### Searching crystals that contain oxygen for a target refractive index

The refractive index should be 2.483, within 0.020. Candidates: 9 crystals that contain oxygen, calculated in turn with PBEsol in the unnamed code.

Known band gaps of the candidates, from earlier calculations:

| candidate | structure | band gap (eV) |
|---|---|---|
| ScAlGa2O6 | C2/m | 1.8 |
| K2TaNbO6 | P4/mmm | 1.6 |
| ZrSn3O8 | I-42m | 1.9 |
| BaSO4 | Cmcm | 5.7 |
| K2TaNbO6 | Cm | 2.1 |
| MgZnO2 | R3m | 1.4 |
| Ti2SnPbO6 | I4mm | 1.1 |
| InPO4 | I4_1/amd | 3.1 |
| CdSbO3 | R3 | 1.3 |

Earlier results for crystals that contain oxygen show that those with a larger band gap mostly have a lower refractive index. This guides the choice of the next candidate.

The search starts at InPO4, which gives a refractive index of 1.879. Below target. Next is CdSbO3, with a smaller band gap of 1.3 eV: 2.487. This crystal matches the target within the tolerance, which ends the search after two runs.